Adjusting the pressure to give GaCuO2 (R-3m) a chosen lattice parameter c

Here I looked for the pressure that gives GaCuO2 (R-3m) a lattice parameter c of 17.0806 Å, allowing a deviation of 0.0070 Å. All runs used r2SCAN in the unnamed code. Keep in mind that we can only run the calculations at 0, 2.5, 5, 7.5 and 10 GPa, so the answer has to be one of those settings.

I started at 0 GPa, which gives 17.1485 Å. The current result is too high, and pressure usually shortens the lattice parameters. Putting those two together, the next setting to try was 5 GPa. It gave 17.0787 Å. This is close enough to the target of 17.0806 Å, and the search ends after two runs. To hit 17.0806 Å exactly, interpolation between the runs suggests a setting near 4.86 GPa.